We searched 10 crystals that contain gallium for a crystal whose isotopically pure lattice thermal conductivity at 300 K equals 29.5 W/(m K) to within 1.0 W/(m K), calculating one candidate at a time with PBEsol in VASP.

For each candidate, the Debye temperature was already available from earlier calculations and is listed here.

| candidate | structure | elastic Debye temperature (K) |
|---|---|---|
| GaAl3As4 | P-43m | 366 |
| GaAlP2 | I-42d | 472 |
| AlGaPN | Pmc2_1 | 555 |
| Ga2InSb2As | I-4m2 | 240 |
| Ga4AsN3 | P-43m | 482 |
| GaInP2 | P3m1 | 346 |
| AlGa2As3 | I-4m2 | 346 |
| GaAsS4 | I-4 | 238 |
| GaAlAs2 | I-42d | 353 |
| Al2GaSb3 | P3m1 | 272 |

Among crystals that contain gallium, earlier results showed that the isotopically pure lattice thermal conductivity at 300 K was mostly higher where the Debye temperature was higher, and candidates were chosen accordingly. The initial candidate, GaAsS4, gave an isotopically pure lattice thermal conductivity at 300 K of 3.2 W/(m K). The result was too low, so a crystal with a higher Debye temperature was chosen next: Ga4AsN3, with a Debye temperature of 482 K. It gave 29.9 W/(m K). The search was concluded with Ga4AsN3, which yielded 29.9 W/(m K) after two runs.